# Picking, from crystals of space group Cm that contain tin, a crystal with a chosen mean nearest-neighbour distance

Suppose a mean nearest-neighbour distance of 2.496 Å is required, within 0.030 Å. Which of 9 crystals of space group Cm that contain tin provides it? We calculate candidates one at a time, using UPET with PET-OMat-S.

The mean atomic mass of each candidate is already known and listed below.

```
candidate    mean atomic mass (u)
Ge2Sn2Te3Se                 105.6
Si3Ge2SnC2                   46.5
ZnCu2SnSe3S                  72.5
Ge13Sn3                      81.3
Si3Ge3Sn2C2                  56.4
SiSn3Pb2                    133.1
Si2GeSnC2                    45.3
SiGeSn                       73.1
Si6Ge5Sn5                    70.3
```

To guide the choice, we use a trend from earlier results for crystals of space group Cm that contain tin: those with a higher mean atomic mass mostly have a larger mean nearest-neighbour distance.

A first calculation on ZnCu2SnSe3S returns 2.383 Å. To bring the value up, the next candidate has a higher mean atomic mass: Ge13Sn3 (81.3 u). It returns 2.529 Å. From a linear estimate, the target corresponds to a mean atomic mass near 79.3 u. The closest remaining crystal is SiGeSn, at 73.1 u, and its result is 2.480 Å. With this crystal the search ends after three runs.